The question addressed here is which of 13 crystals that contain hafnium reaches a minimum direct gap of 3.571 eV, with a tolerance of 0.100 eV. It is answered by calculating the minimum direct gap with LDA in GPAW, candidate by candidate.

The volume per atom of each candidate is known from earlier calculations and is listed below.

```
candidate              volume per atom (Å³)
HfS2 (P4_2/nmc)                       19.27
HfIrSb (half-Heusler)                 19.99
Y4ZrHfSi2O14 (Cm)                     13.95
HfTiPb2O6 (Fm-3m)                     12.62
HfSiC2 (P6_3mc)                       12.70
HfPdGe (half-Heusler)                 18.13
Hf3TiO8 (I-42m)                       10.45
HfPtS4 (P2/m)                         19.07
K2HfWF12 (Cmmm)                       15.69
HfTiO4 (Cmmm)                         11.13
ZrHf2TiO8 (Immm)                      11.67
HfGeO4 (Cmmm)                         10.74
HfAl2CdO6 (P-3m1)                     10.87
```

In earlier results for crystals that contain hafnium, those with a larger volume per atom have, for the most part, a smaller minimum direct gap. The selection of candidates takes this into account.

Calculated first, HfSiC2 gives a minimum direct gap of 0.965 eV.

Too low. The search turns to Hf3TiO8, whose volume per atom of 10.45 Å³ is smaller, and finds 3.554 eV.

With this result inside the tolerance, the crystal sought has been found after two runs.